### Which pressure gives Al2Cu (I4/mcm) the wanted basal-plane Drude plasma energy

This entry records a search over pressure for Al2Cu (I4/mcm). The target is a basal-plane Drude plasma energy of 8.598 eV, within 0.007 eV, and each run is a PBEsol calculation in VASP. The available runs cover 0, 3, 6 and 9 GPa and nothing in between.

At 0 GPa the result is 8.644 eV. My first run used a setting at one end of the available range, and the value came out too high. That left only the settings on one side. I ran 3 GPa next, and it gave 8.598 eV. This result meets the target within the tolerance, and two runs were enough.